Finding the right pressure for a chosen volume per atom in Be (hcp)

The task is to find the pressure at which Be (hcp) has a volume per atom of 7.77 Å³, within 0.05 Å³, using r2SCAN+rVV10 calculations in VASP. Here the choice is restricted: a run can be set up at 0, 4, 8, 12 and 16 GPa, but nowhere else.

To begin with, a calculation at 12 GPa yields 7.28 Å³. The result so far is too low, and physics points the way: pressure lowers the volume per atom. Moving accordingly to 8 GPa gives 7.46 Å³. Going by a straight line through the last two runs, the target should be near 1.1 GPa. The nearest setting, 0 GPa, produces 7.91 Å³. A straight line through the last two runs reaches the target at about 2.5 GPa. The nearest available setting is 4 GPa, which gives 7.67 Å³. The search ends without a match. The settings 0 GPa and 4 GPa are neighbours, and the target of 7.77 Å³ lies between their results, yet neither comes within the tolerance. The closer of the two is 4 GPa, with 7.67 Å³, and a straight line between the two results reaches the target at about 2.3 GPa.